The question is which of 13 crystals that contain molybdenum has a formation energy of -1.269 eV/atom, within 0.040 eV/atom. The formation energy was calculated for one candidate at a time, with r2SCAN+D3(BJ) in VASP 6.6.1. For guidance, the table gives the known mean atomic mass of every candidate.

| candidate | structure | mean atomic mass (u) |
|---|---|---|
| Mo4Te5S3 | Pm | 93 |
| ReMo3Te4S4 | Pm | 93 |
| ReMoTe4 | Cm | 132 |
| VWMo2Te8 | Pm | 121 |
| ZrMoS4 | P-6m2 | 53 |
| WMo3Se2S6 | Cm | 68 |
| WMoP2I2 | Pmc2_1 | 99 |
| TaMoSe4 | Cm | 99 |
| NbMo2Se3S3 | P3m1 | 69 |
| WMo3S8 | Pmm2 | 61 |
| MoPI | P6_3mc | 85 |
| WMoSe2S2 | Pm | 84 |
| VWMo2S8 | Pmm2 | 57 |

Earlier results for crystals that contain molybdenum show that those with a higher mean atomic mass mostly also have a higher formation energy, and this is used to guide the choice of candidates. The calculation for WMo3S8, the first candidate, gives -1.038 eV/atom. That is too high, so the next candidate should have a lower mean atomic mass: ZrMoS4, at 53 u. It gave -1.254 eV/atom. This is the crystal in question, and the search ends after two runs.